### Li4ZnCd3As4 (P-43m): finding the pressure that gives a target density

The question addressed by these PBE calculations in Quantum ESPRESSO is at which pressure the density of Li4ZnCd3As4 (P-43m) equals 5.5 g/cm³, within a tolerance of 0.1 g/cm³. Runs can be performed at 0, 2, 4 and 6 GPa, and at no settings in between.

The first run, at 0 GPa, gives 5.0 g/cm³. At this point the result is too low. It is known that pressure raises the density. This points the search toward 2 GPa, where the value is 5.2 g/cm³. The direction was correct, but the step fell short. Continuing to 4 GPa gives 5.3 g/cm³. The last step brought the value closer but not far enough, so 6 GPa is tried next, with a result of 5.5 g/cm³. This meets the target of 5.5 g/cm³ within the tolerance, so the search stops after four runs.

The following table gathers every run from the preceding description, in chronological order.

\begin{tabular}{lr}
\hline
pressure (GPa) & density (g/cm³) \\
\hline
0 & 5.0 \\
2 & 5.2 \\
4 & 5.3 \\
6 & 5.5 \\
\hline
\end{tabular}